This search fixes the biaxial strain in the (001) plane for which AlInAs2 (P-4m2) reaches a mean nearest-neighbour distance of 2.503 Å, give or take 0.001 Å. Calculations: PBEsol, VASP. The setup allows runs at -1.2, 0, +1.2 and +2.4 % and at no other settings.

Starting point 0 %. Result: 2.512 Å.

The value so far is too high. Since stretching a crystal usually moves its atoms apart, the next run moves to -1.2 %, which gives 2.503 Å.

This is within the tolerance, so the search stops here.